For TaN (P-62m), we search for the pressure that yields a product of resistivity and mean free path of 34.165 ×10⁻¹⁶ Ω m² within 0.010 ×10⁻¹⁶ Ω m², running PBEsol calculations in the unnamed plane-wave code. We restrict the runs to 0, 3, 6 and 9 GPa, and no intermediate settings are computed.

The search starts at 0 GPa, where the result is 34.297 ×10⁻¹⁶ Ω m². With the first run at the edge of the range and its value too high, every remaining candidate lies on one side. The search turns to 6 GPa and obtains 34.163 ×10⁻¹⁶ Ω m². With this result inside the tolerance, the search concludes.